### Looking through crystals that contain tin for the right volume per atom

The search ran over 15 crystals that contain tin, looking for a volume per atom of 11.645 Å³ within 0.500 Å³. Candidates were calculated one after another with MACE-MPA-0+D3(BJ) in MACE. For every candidate the mean atomic mass was on hand from the start, listed in the table below.

| candidate | structure | mean atomic mass (u) |
|---|---|---|
| PtSn3Se3S5 | Pm | 79.04 |
| Hf2SnO6 | P-3m1 | 63.52 |
| Sn2SeS3 | P-1 | 68.76 |
| ZrSnO4 | I4_1/amd | 45.66 |
| Sn2SeS3 | C2/m | 68.76 |
| SnO2 | P4_2/nmc | 50.24 |
| NaSnN | P6_3mc | 51.90 |
| SiGe2Sn3N8 | Pm | 45.82 |
| ZrSn4S10 | P-3m1 | 59.11 |
| SnO2 | P3_221 | 50.24 |
| CaSnO3 | cubic perovskite | 41.36 |
| Ca2ZrSnO6 | R3m | 38.61 |
| SrCaSn2O6 | Amm2 | 46.11 |
| Ba4Hf2TiSnO12 | I4/mmm | 63.24 |
| Si2SnC3 | I-4m2 | 35.15 |

For crystals that contain tin, earlier results suggested that when the mean atomic mass was higher, the volume per atom was mostly larger too. That steered the choice. We picked Ca2ZrSnO6 to start with, and it came out at 13.951 Å³. To bring the value down, the next pick had a lower mean atomic mass. It was Si2SnC3, whose mean atomic mass was 35.15 u, and the result was 11.988 Å³. So this crystal was the one, and the search ended.